**Search among crystals of space group Cm that contain oxygen by effective electron mass**

An effective electron mass of 0.87 mₑ, within 0.02 mₑ, is the target for a search among 11 crystals of space group Cm that contain oxygen. Each candidate is calculated in turn with mBJ in VASP. Before these calculations, the structures were relaxed with r2SCAN.

Values of minimum direct gap from earlier calculations are available for all candidates. They are given below.

```
candidate    minimum direct gap (eV)
MgZn3Cd2O6                       2.2
AlGaIn2O6                        3.9
Ga2Cd3SnO8                       1.7
Sc2GeSnO7                        5.5
Zn6Al3GaO12                      3.1
AlGa2InO6                        4.2
LaSc5Al2O12                      5.0
Mg2SiGeO6                        5.8
In2SiGeO7                        4.7
AlGaIn2S5O                       1.8
MgZn7O8                          2.9
```

Among crystals of space group Cm that contain oxygen, a larger minimum direct gap has mostly gone with a larger effective electron mass in earlier results. The choice of candidate is guided by this.

Calculation of the first candidate, Zn6Al3GaO12, yields 0.39 mₑ. As the last value lies below the target, In2SiGeO7, with a larger minimum direct gap of 4.7 eV, follows. It yields 0.40 mₑ. A larger minimum direct gap is sought because the last value is too low. The candidate Sc2GeSnO7 (5.5 eV) is taken and gives 0.88 mₑ. This is the crystal that was looked for. The search is concluded after three runs.